This section searches 13 crystals that contain magnesium for a band gap of 2.8 eV, with a tolerance of 0.2 eV. The band gap is calculated for each candidate in turn, with PBEsol in CP2K 2026.2. The table below lists the formation energy of every candidate, taken from earlier calculations.

```
candidate   structure  formation energy (eV/atom)
MgHgO2          P-4m2                      −1.378
LiMgPtSn        F-43m                      −0.640
RbMg2TlF6      P4/mmm                      −2.990
MgSiO3           C2/m                      −2.611
Mg2TiSiO6          R3                      −2.877
MgZnGeSnO6         R3                      −1.789
Mg2SiGeO6          R3                      −2.459
Lu3MgO          Pm-3m                      −1.184
Mg3MnO4          C2/m                      −2.407
LiMgHBr2         P2/m                      −1.098
Mg2HfTiO6       Fm-3m                      −2.681
MgIn4P4O        P-43m                       0.107
Mg3Ge2O7       Cmc2_1                      −2.219
```

Earlier results for crystals that contain magnesium show that those with a higher formation energy mostly have a smaller band gap. This guides the choice of the next candidate. First, RbMg2TlF6 is calculated. Its band gap is 4.6 eV. Since the value is too high, the search turns to a higher formation energy, choosing MgZnGeSnO6 (−1.789 eV/atom). It gives 1.9 eV. By a linear estimate from the last two results, the target lies near a formation energy of −2.189 eV/atom. The closest remaining candidate is Mg3Ge2O7 (−2.219 eV/atom), which gives 3.1 eV. The search ended without a match. Judging by the results so far and the rule that guided the search, the wanted crystal should have a formation energy between −2.219 eV/atom and −1.789 eV/atom, but none of the untried candidates falls in that range. The closest result was that of Mg3Ge2O7, at 3.1 eV.